Target: a density of 9.87 g/cm³ (within 0.04 g/cm³) for AuSb2 (Pa-3). The pressure is varied and each setting is calculated with PET-OMAD-S in UPET 0.3.1. The answer is limited to the computed settings, which are 0, 2, 4 and 8 GPa.

Starting at 2 GPa, the run gives 10.08 g/cm³. The value so far is too high. Since pressure raises the density, the next run uses 0 GPa, which gives 9.85 g/cm³. The result meets the target of 9.87 g/cm³ within the tolerance. The search is complete.